The task: find the strain along [001] under uniaxial stress at which Sc2AlIn2N5 (I4mm) has a mean nearest-neighbour distance of 2.165 Å, within 0.001 Å. We use PBE in Quantum ESPRESSO 7.5 for each run. The calculations can be done at 0, +0.8, +1.6 and +2.4 %. No other settings are available.

Our first setting is 0 %. It gives 2.159 Å. With the value too low, we look to what we know: stretching a crystal usually moves its atoms apart. This points to +1.6 %, which gives 2.168 Å.

Draw a straight line through the last two results. It hits the target near +1.07 %. We run at +0.8 %, the closest setting we have, and get 2.164 Å. Good, that is within the tolerance. No more runs are needed.